We want the biaxial strain in the (001) plane at which Rb2S (antifluorite) has a strain normal to the plane of -0.542 %, give or take 0.100 %. To find it we run PBE+D3(BJ) calculations with CP2K 2026.2. Keep in mind, though, that runs are possible at -1.6, -0.8, +0.8 and +1.6 % and nowhere in between.

We start at -0.8 %, which gives 0.542 %. The value so far is too high, and since a crystal that is stretched in a plane usually gets thinner across it, the next setting to try is +0.8 %, which gives -0.523 %. That result is within the tolerance, and the search ends.